### Candidates from crystals of space group C2/m with a target band gap

Which of 8 crystals of space group C2/m has a band gap of 2.343 eV, within 0.100 eV? The band gap is calculated for one candidate at a time with revPBE+D3(BJ) in VASP. The crystal structures had been relaxed beforehand with PBEsol. The mean atomic mass of each candidate is already known and is listed below.

| candidate | mean atomic mass (u) |
|---|---|
| NaLiMgGeO4 | 23.9 |
| Na2MgGeO4 | 25.9 |
| Li2MgGeO4 | 21.9 |
| Li2Au5 | 142.7 |
| AlCu | 45.3 |
| Al5Cu3Ag2 | 54.1 |
| GaInO3 | 46.5 |
| Ga2O3 | 37.5 |

In earlier results for crystals of space group C2/m, the band gap is mostly smaller when the mean atomic mass is higher. This is used to choose the next candidate.

Starting with NaLiMgGeO4 gives a band gap of 3.257 eV. This is too high, so the next candidate has a higher mean atomic mass: GaInO3, with 46.5 u. It gives 1.797 eV. From the last two points, a linear estimate points to a mean atomic mass of roughly 38.0 u. Ga2O3, with 37.5 u, is the nearest candidate left. Its result is 2.366 eV. It matches the target of 2.343 eV. Search complete after three runs.